For Cd4Te2SeS (P3m1), which strain along [0001] under uniaxial stress gives a minimum direct gap of 0.70 eV? A result within 0.01 eV counts. We find out with r2SCAN in GPAW 26.7.0. Before these calculations, the structures had been relaxed with PBEsol. Pick from -2, -1, 0, +1 and +2 %. Those are the only settings we can run.

First run: at +2 %, we get 0.48 eV. Since the first setting was at the end of the list and gave a value that is too low, the remaining settings all lie on one side. We take 0 %. The result is 0.60 eV. A straight line through the last two points meets the target at roughly -1.7 %. So we try -2 % next. The result is 0.70 eV. Good, that is within the tolerance. No more runs are needed.